Biaxial strain in the (100) plane and the volume per atom of SnO2 (rutile)

The task is to find the biaxial strain in the (100) plane at which the volume per atom of SnO2 (rutile) reaches 12.459 Å³, within 0.010 Å³. MACE-MPA-0 calculations in MACE provide the answer. We can run calculations only at -2.25, -1.5, -0.75 and 0 %.

Starting at 0 %, the result is 12.534 Å³. The current result is too high, and stretching a crystal usually gives it more volume. The search therefore tries −1.5 % next and obtains 12.386 Å³. The linear estimate from the last two runs puts the target near −0.76 %. We run the closest setting, −0.75 %, and get 12.460 Å³. This lies within the tolerance around the target of 12.459 Å³, so the search stops after three runs.

The following table collects all runs from this study in the order they were carried out.

| strain (%) | volume per atom (Å³) |
|---|---|
| 0 | 12.534 |
| −1.5 | 12.386 |
| −0.75 | 12.460 |